The aim is to find the share of Ga replaced by Al that brings the Debye temperature of GaP (zinc blende) to 540 K, with a tolerance of 6 K. Runs were done with PET-MAD-S 1.6 in UPET 0.3.1. It should be kept in mind that calculations are possible at 0, 25, 50, 75 and 100 % and at no other settings.

The initial run was done at 75 % and yields 501 K. As the result is too low and the direction is not yet clear from one point, 100 % was tried as well. This gives 544 K. The target of 540 K is thus met within tolerance, and the search stops here. Interpolating between the runs, a value of exactly 540 K is estimated at about 97.7 %.